# Crystals that contain cadmium: which one has the wanted band gap

We look for a band gap of 1.486 eV, within 0.060 eV, among 9 crystals that contain cadmium. One crystal is calculated at a time. The method is HSE06, and the program is VASP 6.6.1. The crystal structures were relaxed with r2SCAN before these calculations. Below is the mean atomic mass of each candidate, known before the search.

```
candidate,structure,mean atomic mass (u)
MgCdO2,P4/mmm,42
ZnCd2Se3,P3m1,88
Cd3TeS2,I-4m2,88
MgZn2CdSeS3,Cm,55
Cd3Sb2,Pn-3m,116
ZnCdHgS3,Imm2,79
BeCdSn2As4,I-42m,82
Cd2Ge2N3Cl3,R3,52
Zn3CdTe2Se2,Pm,90
```

Earlier results for crystals that contain cadmium show a trend. Those with a higher mean atomic mass mostly have a smaller band gap. This trend guides the choice of candidates.

1. The first candidate is ZnCd2Se3. Its band gap comes out as 1.623 eV.
2. The result is above the target. The next candidate should have a higher mean atomic mass. That is Zn3CdTe2Se2, at 90 u, which gives 1.535 eV.

The result is within the tolerance of the target. This crystal is the answer, found after two runs.